## A crystal with the wanted mean nearest-neighbour distance among crystals of space group Pm that contain phosphorus

Among 10 crystals of space group Pm that contain phosphorus, I look for one with a mean nearest-neighbour distance of 2.477 Å, within 0.010 Å, calculating one candidate at a time with LDA in VASP. Each candidate's mean atomic mass, already known beforehand, is in the table below.

| candidate | mean atomic mass (u) |
|---|---|
| AlGaSbP | 62 |
| GaIn5As3P3 | 80 |
| AlGa3As3P | 61 |
| In7BAs2P6 | 72 |
| GaIn5As2P4 | 76 |
| AlInSbP | 74 |
| B2AsP | 32 |
| Al2InBP4 | 38 |
| YAlGa2P4 | 47 |
| AlGaAsP | 51 |

For crystals of space group Pm that contain phosphorus, earlier results show the mean atomic mass and the mean nearest-neighbour distance mostly rising together. I use this to pick the next candidate.

GaIn5As3P3 goes first, at 2.496 Å.

The value is too high. Next is GaIn5As2P4, with a lower mean atomic mass of 76 u, and it gives 2.481 Å.

That is within the tolerance, so this is the crystal the search was for.